One at a time, 12 crystals that contain aluminium are calculated with GFN1-xTB in tblite 0.8.0 until one has a transverse speed of sound of 2.82 km/s, within 0.04 km/s.

The table lists the known mean atomic mass of every candidate.

```
candidate          mean atomic mass (u)
Al4Ga2As5P (P3m1)                 54.41
Al2Ga4As5P (P3m1)                 61.54
AlGaIn4P6 (P3m1)                  61.82
Al5As2P3 (Imm2)                   37.77
AlGa2InAsP3 (Pm)                  56.14
AlB5As2P4 (Cm)                    29.56
AlGa3SbP3 (R3m)                   56.35
Al4Ga3As3P4 (R3m)                 47.55
Al2Ga2SbAs2P (P2)                 62.00
AlPd7 (Fm-3m)                     96.49
Al4GaAs5 (I-4)                    55.23
AlGa2In3P6 (Pm)                   58.06
```

Earlier results for crystals that contain aluminium show that those with a higher mean atomic mass mostly have lower values of transverse speed of sound. This guides the choice.

1. The first candidate is AlGaIn4P6, with a transverse speed of sound of 2.62 km/s.
2. That is too low, so a crystal with a lower mean atomic mass comes next: AlGa3SbP3, with 56.35 u. It gives 2.80 km/s.

That meets the target of 2.82 km/s, and the search stops after two runs.